Target: a minimum direct gap of 1.42 eV, within 0.09 eV. Candidates: 13 crystals of three elements. Method: r2SCAN+D3(BJ) in GPAW, one candidate per run. The candidates and their known mean atomic masses:

| candidate | mean atomic mass (u) |
|---|---|
| AlB7As8 (Fmm2) | 44 |
| Al3AsP2 (Imm2) | 36 |
| LiInS2 (I-42d) | 46 |
| Ga2AsP (P3m1) | 61 |
| Al8Se5S3 (Cm) | 44 |
| AlB2N3 (P-3m1) | 15 |
| ZnHgS2 (P6_3mc) | 83 |
| Mo3SnS8 (P-6m2) | 55 |
| ZnHgSe2 (P6_3mc) | 106 |
| Ga3SbP2 (I-4m2) | 65 |
| BiSb3Te6 (Pm) | 134 |
| BaNa2S2 (P-3m1) | 49 |
| Mo2SeS3 (P3m1) | 61 |

For crystals of three elements, earlier results link a higher mean atomic mass to a smaller minimum direct gap in most cases. Candidates are chosen with this in mind. For Ga3SbP2, the first candidate, the minimum direct gap is 0.92 eV. Since the value is below the target, the search moves to a lower mean atomic mass. BaNa2S2, at 49 u, yields 3.62 eV. The result exceeds the target. Next comes Mo2SeS3, whose mean atomic mass is higher at 61 u. Result: 1.32 eV. Below target, so the next candidate is Mo3SnS8, with a lower mean atomic mass of 55 u. It gives 1.42 eV. With this result inside the tolerance, the crystal is identified and the search is complete after four runs.